The question here is at which biaxial strain in the (110) plane the density of ZnSe (zinc blende) reaches 5.324 g/cm³, within 0.008 g/cm³, and we answer it with rSCAN calculations in VASP. The settings open to us are -2.25, -1.5, -0.75 and 0 %, and no runs are possible in between.

At 0 %, the first calculation yields 5.274 g/cm³. Our current value is too low. Physics points the way here: stretching a crystal usually lowers its density. Following that, we moved to -0.75 % and obtained 5.329 g/cm³. The result is within the tolerance, which completes the search after two runs.